Identifying, among crystals of space group P3m1 that contain sulfur, a crystal with the required minimum direct gap

The question is which of 10 crystals of space group P3m1 that contain sulfur has a minimum direct gap of 0.88 eV, to within 0.04 eV. The minimum direct gap is calculated for one candidate at a time with Quantum ESPRESSO at the PBE level. Before these calculations, the structures were relaxed using PBEsol.

For each candidate, the mean atomic mass is available beforehand, as shown below.

```
candidate	mean atomic mass (u)
Zn8SeS7	51.7
Cd2SeS	84.0
Zn2Cd2SeS3	66.3
CdZnS2	60.5
RbLiS2	39.1
Zn2TeS	72.6
Ba3SrTaNbS9	70.8
ZnCdHgS3	79.1
NaLiS2	23.5
KLiS2	27.5
```

Among crystals of space group P3m1 that contain sulfur, a higher mean atomic mass has generally gone together with a smaller minimum direct gap in earlier results. The search makes use of this.

Starting with Zn2TeS, one obtains a minimum direct gap of 0.34 eV.

To raise the result, a candidate with a lower mean atomic mass is needed, and Zn8SeS7 (51.7 u) is calculated next, giving 1.66 eV.

Of the candidates not yet calculated, Zn2Cd2SeS3, with a mean atomic mass of 66.3 u, lies nearest to the linear estimate of 64.0 u. It gives 0.77 eV.

The two most recent results, taken as lying on a straight line, indicate a mean atomic mass of approximately 64.5 u. CdZnS2, with 60.5 u, is closest to this and yields 1.45 eV.

With four runs completed, the search has to be left unresolved. Its guiding rule and the results to date would place the mean atomic mass of the wanted crystal between 60.5 u and 66.3 u, a window that none of the candidates not yet tried occupies. The nearest approach was Zn2Cd2SeS3's 0.77 eV.